The in-plane stress of ZnGeN2 (Pna2_1) should reach −7.257 GPa within 0.700 GPa. The biaxial strain in the (010) plane is varied to find the point. Method: SevenNet-0, program: SevenNet. The available settings are -2.4, -1.2, +1.2 and +2.4 %. No others can be run.

The search starts at −1.2 %, which gives −3.536 GPa.

More stretching needs more tensile stress. The value so far is too high. So −2.4 % is tried next. It gives −7.073 GPa.

The value is within the tolerance. The target was −7.257 GPa. Runs made: two runs.